**Finding the strain along [1-100] under uniaxial stress that gives Si3N4 (P31c) a chosen minimum direct gap**

At which strain along [1-100] under uniaxial stress does the minimum direct gap of Si3N4 (P31c) reach 4.47 eV, within 0.01 eV? Calculations with PBEsol in GPAW answer this. Runs can only be done at 0, +0.5, +1 and +1.5 %.

The search starts at 0 %. The result is 4.61 eV. An end setting was tried first, and the value it gave lies above the target. The remaining candidates are therefore all on one side. +0.5 % is next and yields 4.56 eV. Drawing a straight line through the last two results puts the target near +1.40 %. The next run is at +1.5 %, the nearest setting available, and gives 4.46 eV. This meets the target. At +1.5 % the value is 4.46 eV, close enough to 4.47 eV. It took three runs.